The question for Si2GeSn (P3m1) is at which biaxial strain in the (0001) plane its maximum zone-centre phonon frequency without LO shift reaches 346.8 cm⁻¹, within 0.7 cm⁻¹. We are answering it with SevenNet-0 calculations in SevenNet 0.13.0. For now, the set of settings we can run is limited to -2, -1, 0, +1 and +2 %.

At 0 %, the starting point, the result is 344.5 cm⁻¹.

This falls short of the target, and a single run gives no direction, so we added a run at −1 %. The result is 348.2 cm⁻¹.

This search finds no suitable setting. The results for −1 % and 0 %, which are neighbours, enclose 346.8 cm⁻¹ without either falling inside the tolerance. −1 % gets closest, with 348.2 cm⁻¹, and a linear interpolation suggests about −0.6 % would be needed.